This section identifies which of 13 cadmium-doped crystals reaches a substitution energy of 1.896 eV to within 0.200 eV. Each candidate is calculated in turn with PBEsol in GPAW. Values of distance to the site's neighbours for all candidates, known from earlier calculations, are collected in the table below.

| candidate | crystal structure | defect | mean distance to neighbours (Å) |
|---|---|---|---|
| ScBi2SbTe6 | – | Cd-doped, sheet, cell of 20 atoms | 3.058 |
| LiAlS2 | P3m1 | Cd-doped, cell of 36 atoms | 2.548 |
| ZrAl2 | P6_3/mmc | Cd-doped, cell of 36 atoms | 2.663 |
| AlB2 | P6/mmm | Cd-doped, cell of 24 atoms | 2.478 |
| Bi2Sb2Te5Se | – | Cd-doped, sheet, cell of 20 atoms | 3.042 |
| Na2S | Pnma | Cd-doped, cell of 24 atoms | 2.767 |
| LiCl | R-3m | Cd-doped, +1% biaxial strain in the (111) plane, cell of 32 atoms | 2.766 |
| TiNbAl6 | P4/mmm | Cd-doped, cell of 32 atoms | 2.863 |
| Li | R-3m | Cd-doped, cell of 48 atoms | 2.974 |
| Au | hcp | Cd-doped, cell of 36 atoms | 2.902 |
| CsLi2Cl3 | Cmcm | Cd-doped, cell of 24 atoms | 2.734 |
| NaCuSe | P4/nmm | Cd-doped, cell of 24 atoms | 2.684 |
| Nb3Ga | Pm-3n | Cd-doped, cell of 32 atoms | 2.932 |

Earlier results for cadmium-doped crystals link a larger distance to the site's neighbours to a lower substitution energy in most cases, and the candidates are chosen accordingly.

The first candidate is Cd-doped CsLi2Cl3, with a calculated substitution energy of 3.584 eV.

Being above the target, the result calls for a larger distance to the site's neighbours. The next candidate, Cd-doped Nb3Ga at 2.932 Å, gives 1.378 eV.

A straight line through the two most recent results meets the target at a distance to the site's neighbours near 2.886 Å. The nearest remaining candidate, Cd-doped Au with 2.902 Å, gives −0.751 eV.

Against the rule of thumb, Cd-doped Au leads away from the target, indicating that the distance to the site's neighbours alone does not decide the result. We continue the search. To raise the result, we select Cd-doped LiCl, with a smaller distance to the site's neighbours of 2.766 Å. Its value is 4.022 eV.

From the last two results, a linear estimate suggests a distance to the site's neighbours of about 2.827 Å. Among the remaining crystals, Cd-doped TiNbAl6 (2.863 Å) is closest, and its value is 1.276 eV.

Being below the target, the result calls for a smaller distance to the site's neighbours. The next candidate, Cd-doped Na2S at 2.767 Å, gives 2.018 eV.

It is the crystal that was looked for, and the search ends here.